Finding the shear strain between [110] and [001] that gives InP (zinc blende) a chosen minimum direct gap

At which shear strain between [110] and [001] does the minimum direct gap of InP (zinc blende) reach 0.488 eV, within 0.010 eV? Calculations with PBEsol in GPAW answer this. Calculations are available only at the following settings: 0, +1.2, +2.4 and +3.6 %.

The search begins at +3.6 %, where the result is 0.457 eV. Since the first run already sat at one end of the range of settings and its value was too low, the remaining candidates all lie on one side of it. Of these, +2.4 % comes next, and it gives 0.505 eV. Neither +2.4 % nor +3.6 % reaches 0.488 eV within the tolerance, although the target lies between their results and no setting lies between them. We therefore report +2.4 %, with 0.505 eV, as the closest. Linear interpolation suggests the target would be met at about +2.8 %.